# Screening crystals with the wurtzite structure for a prescribed effective electron mass

The aim is to find, among 10 crystals with the wurtzite structure, a crystal whose effective electron mass equals 0.408 mₑ to within 0.010 mₑ. Candidates are evaluated successively by WC calculations with FLEUR MaX-R8.1. The crystal structures were relaxed beforehand with PBEsol.

Earlier calculations provide the band gap for every candidate, as summarised in the following table.

```json
[
  {"candidate": "ZnO", "band gap (eV)": 0.7},
  {"candidate": "ZnS", "band gap (eV)": 2.1},
  {"candidate": "MgO", "band gap (eV)": 3.4},
  {"candidate": "BN", "band gap (eV)": 5.0},
  {"candidate": "GaN", "band gap (eV)": 1.9},
  {"candidate": "BeS", "band gap (eV)": 3.5},
  {"candidate": "LiBr", "band gap (eV)": 4.8},
  {"candidate": "GeC", "band gap (eV)": 2.3},
  {"candidate": "CdS", "band gap (eV)": 1.1},
  {"candidate": "AlN", "band gap (eV)": 4.1}
]
```

For crystals with the wurtzite structure, prior data suggest that the band gap and the effective electron mass rise together: a larger band gap mostly coincides with a larger effective electron mass. This relation is used to guide the search.

For the first candidate, GaN, the calculation yields 0.169 mₑ.

The result being too low, the search proceeds to LiBr, whose band gap of 4.8 eV is larger. It returns 0.395 mₑ.

The linear estimate based on the preceding two results gives a band gap of roughly 5.0 eV. We therefore calculate BN (5.0 eV), the closest remaining candidate, and obtain 0.411 mₑ.

Its result meets the target of 0.408 mₑ, so this is the crystal that was looked for.